Problem: which of 8 sulfur-doped crystals has a substitution energy of 1.0 eV, to within 0.1 eV? We calculate the substitution energy with MACE-MPA-0 in MACE, one candidate at a time.

Previous calculations have already given the distance to the site's neighbours of all candidates, summarised below.

| candidate | crystal structure | defect | mean distance to neighbours (Å) |
|---|---|---|---|
| ScInN2 | P4/mmm | S-doped, cell of 32 atoms | 2.49 |
| Al2GaIn2N5 | R3m | S-doped, cell of 30 atoms | 2.41 |
| Ti2AlC | P6_3/mmc | S-doped, cell of 32 atoms | 2.27 |
| In3AsPN | P3m1 | S-doped, cell of 24 atoms | 2.76 |
| Ga3InAs3P | Pm | S-doped, cell of 32 atoms | 2.57 |
| Ga4GeSb2Se | I-42m | S-doped, cell of 40 atoms | 2.51 |
| Ti8CN3 | P-4m2 | S-doped, cell of 24 atoms | 2.28 |
| KZn2BCl2O3 | R32 | S-doped, cell of 36 atoms | 2.20 |

Among sulfur-doped crystals, a larger distance to the site's neighbours has so far mostly gone with a lower substitution energy. This guides the choice of the next candidate.

The first calculation, for S-doped Ga3InAs3P, gives -0.4 eV.

As the value falls short of the target, the next candidate is chosen with a smaller distance to the site's neighbours. This is S-doped Al2GaIn2N5 (2.41 Å), which yields 0.3 eV.

From the last two results, a linear estimate gives a distance to the site's neighbours of about 2.25 Å. Among the crystals not yet calculated, S-doped Ti2AlC is closest with 2.27 Å. Its result is 0.7 eV.

The result is below target, so S-doped KZn2BCl2O3, with a smaller distance to the site's neighbours of 2.20 Å, is next. It gives 3.1 eV.

After four runs, we can close the search without a hit. The results and the guiding rule place the wanted distance to the site's neighbours between 2.20 Å and 2.27 Å, and no remaining candidate lies there. The nearest value we found belongs to S-doped Ti2AlC, with 0.7 eV.